### Search over pressure for a target maximum zone-centre phonon frequency without LO shift in ZrTi (CsCl type)

Goal: a maximum zone-centre phonon frequency without LO shift of 217.59 cm⁻¹ (within 2.00 cm⁻¹) for ZrTi (CsCl type), reached by changing the pressure. Calculations were done with PET-OMat-S in UPET. The possible settings were 0, 5, 10 and 15 GPa, and runs were restricted to these.

At 0 GPa, the first calculation gave 197.41 cm⁻¹. After the first run at the end of the range gave too low a value, the only settings left were on one side of it. We ran 10 GPa next. The result was 233.93 cm⁻¹. A straight line through the last two runs reached the target at about 5.5 GPa. The nearest available setting was 5 GPa, which gave 217.55 cm⁻¹. With that, the target was met and the search was closed.